The question is which of 13 crystals that contain tellurium has a band gap of 0.83 eV, within 0.09 eV. The band gap is calculated with vdW-DF-cx in VASP, one candidate at a time. The crystal structures were relaxed beforehand with r2SCAN, not with the method used for these values.

For each candidate the mean atomic mass is already available:

| candidate | mean atomic mass (u) |
|---|---|
| Bi2TeO2 (I4/mmm) | 116 |
| ZnHgTeSe (P3m1) | 118 |
| Cd6TeS5 (C2) | 80 |
| Cd3SnTe2S2 (P4/mmm) | 97 |
| WTeO6 (P4mm) | 51 |
| Cd2TeSe (I-42d) | 108 |
| Sr2MgTeO6 (Fm-3m) | 42 |
| Mg2TeSe (I-42d) | 64 |
| GaInTe2 (R-3m) | 110 |
| In2TeO2 (I4/mmm) | 78 |
| Mg4HgTe5 (I-4) | 94 |
| Cd4HgTe5 (I-4) | 129 |
| Hg6TeS5 (C2) | 124 |

A rule of thumb from earlier work on crystals that contain tellurium: where the mean atomic mass is higher, the band gap is mostly smaller. This guides the choice here. The first candidate is Cd2TeSe, and its band gap comes out at 0.45 eV. We are below the target, so I chose Cd3SnTe2S2, which has a lower mean atomic mass (97 u). The calculation gives 0.00 eV. So Cd3SnTe2S2 didn't follow the trend. Its result is further off, and the mean atomic mass is evidently not all that counts. To bring the value up, the next candidate needs a lower mean atomic mass. That is In2TeO2, with 78 u, which gives 0.00 eV. Too low. A lower mean atomic mass should help, so WTeO6 is next, with a mean atomic mass of 51 u, and it gives 0.78 eV. So this crystal is the one, found after four runs.